At which share of P replaced by As does the volume per atom of Al3InP4 (I-42m) reach 21.48 Å³, within 0.10 Å³? Calculations with PBEsol in the unnamed code answer this. Calculations can be done for 0, 25, 50, 75 and 100 % and for no other setting.

The first run, at 50 %, gives 22.73 Å³.

The value is above the target. The direction is not yet known, so a second run follows at 75 %. It gives 23.36 Å³.

By a linear estimate, the target lies at about 0 %. The next run is at 0 %, the nearest available setting. It yields 21.54 Å³.

The result lies within the tolerance. No further runs are needed.